We want to know the biaxial strain in its plane for which the electron affinity of GeS (single layer) comes to 3.264 eV within 0.006 eV. Calculations with PBE, carried out in VASP, will tell us. You are limited to the settings -2, -1, 0, +1 and +2 %, and no runs can be made at values in between.

The first calculation, at −1 %, yields 3.351 eV.

This is too high, and from a single run we cannot tell which way to go, so we make a second run at −2 %. It gives 3.393 eV.

If we draw a straight line through the two most recent results, it meets the target near +1.1 %. We therefore run at +1 %, the closest setting we can use, and get 3.296 eV.

A straight line through the last two runs reaches the target at about +2.0 %. The nearest available setting is +2 %, and it gives 3.267 eV.

This lies within the tolerance of the target, so the search ends here.